**A survey of crystals of space group P-43m for a target elastic constant C11**

Calculations with UPET 0.3.1, using PET-OMat-S, are performed candidate by candidate in order to find which of 11 crystals of space group P-43m has an elastic constant C11 of 181 GPa, within 10 GPa. The formation energy of every candidate is already known from previous calculations. The values are as follows.

| candidate | formation energy (eV/atom) |
|---|---|
| Mn4SnN4 | −0.09 |
| Mg4TeSe3 | −1.14 |
| AlIn3N4 | −0.30 |
| B4PN3 | −0.59 |
| Na3CaYTe4 | −1.03 |
| Mg4MoN4 | −0.28 |
| Si5C3 | 0.14 |
| Ge5C3 | 0.57 |
| Ba4GeBr4 | −1.58 |
| Sn5C3 | 0.92 |
| Mg3Pt3As4 | −0.31 |

Among crystals of space group P-43m, a higher formation energy has generally gone together with a higher elastic constant C11 in earlier results. The search makes use of this. Starting with Mg3Pt3As4, one obtains an elastic constant C11 of 105 GPa. The value lies below the target, and Si5C3, whose formation energy of 0.14 eV/atom is higher, is tried next. The result is 283 GPa. On a linear estimate from the last two results, the target corresponds to a formation energy of roughly −0.12 eV/atom. The closest remaining candidate is Mn4SnN4, at −0.09 eV/atom, which yields 184 GPa. This is the crystal that was looked for, and no further candidates need be examined.